One candidate at a time, the maximum zone-centre phonon frequency without LO shift of 11 crystals that contain silicon is calculated with PET-OMAD-S in UPET 0.3.1 until one comes to 860.22 cm⁻¹ within 10.00 cm⁻¹. The mean nearest-neighbour distance of each candidate, from earlier calculations, is listed below.

| candidate | structure | mean nearest-neighbour distance (Å) |
|---|---|---|
| ZrTiSi2 | P-6m2 | 2.5328 |
| Si5Pb3 | Amm2 | 2.4934 |
| ZrTi3Si4 | Pm | 2.4968 |
| TaSi5C6 | P3m1 | 1.9100 |
| TiTa5Si3C3 | Cm | 2.2371 |
| ZrMoSiGe | P4/mmm | 2.6671 |
| SiGe7 | Amm2 | 2.4276 |
| ZnSiAs2 | I-42d | 2.3874 |
| Ti2SiC | P2_1/m | 2.1550 |
| Hf4Ta5NbSi6 | P3 | 2.6293 |
| Zr2TiMoSi8 | Amm2 | 2.5221 |

For crystals that contain silicon, earlier data link a larger mean nearest-neighbour distance to a lower maximum zone-centre phonon frequency without LO shift in most cases, and this steers the selection.

1. Starting with ZrTiSi2, the calculated maximum zone-centre phonon frequency without LO shift is 403.65 cm⁻¹.
2. That is too low. The next candidate has a smaller mean nearest-neighbour distance: TaSi5C6 (1.9100 Å), which gives 860.36 cm⁻¹.

The result is close enough to the target, and the search among crystals stops here.